At what number of layers does BN (R3m) reach a minimum direct gap of 5.79 eV, to within 0.02 eV? Calculations with HSE06 in VASP answer this. The crystal structures were relaxed beforehand with rev-vdW-DF2. Only the settings 1, 2, 3 and 4 layers are available for runs.

The first run, at 4 layers, gives 5.65 eV. The first setting tried sits at the edge of the range, and the result was too low. Only settings on one side are left to try. 3 layers comes next and yields 5.79 eV. This is within tolerance. The answer is 3 layers, where the value is 5.79 eV, found after two runs.